### Finding the biaxial strain in its plane that gives MnBiSbTe4 (single layer) a chosen band gap

We ask at which biaxial strain in its plane the band gap of MnBiSbTe4 (single layer) reaches 1.26 eV, within 0.02 eV, and answer with HSE06 calculations in VASP. Before these calculations, we relax the crystal structures with PBE. The answer has to come from a fixed set of settings, because runs are possible only at 0, +1.2, +2.4 and +3.6 %.

The first run, at +2.4 %, gives 0.94 eV. That is too low, and one run does not show which way to go, so we try +1.2 %. It gives 1.05 eV. The value approaches the target but does not reach it. At 0 %, further along, we get 1.26 eV. The result matches 1.26 eV within the tolerance, which ends the search.